# The density of LaYAl2O6 (R32) as a function of biaxial strain in the (10-10) plane, with a search for a target value

Using MACE-MPA-0 in MACE 0.3.16, I searched for the biaxial strain in the (10-10) plane that gives LaYAl2O6 (R32) a density of 5.682 g/cm³, within 0.009 g/cm³. Runs were possible only at -0.75, 0, +0.75 and +1.5 %, so the answer is limited to these settings.

The first run, at 0 %, gives 5.799 g/cm³.

Because stretching a crystal usually lowers its density and the current value is too high, the next setting to try is +1.5 %. It gives 5.683 g/cm³.

It meets the target of 5.682 g/cm³ within the tolerance, so I made no further runs.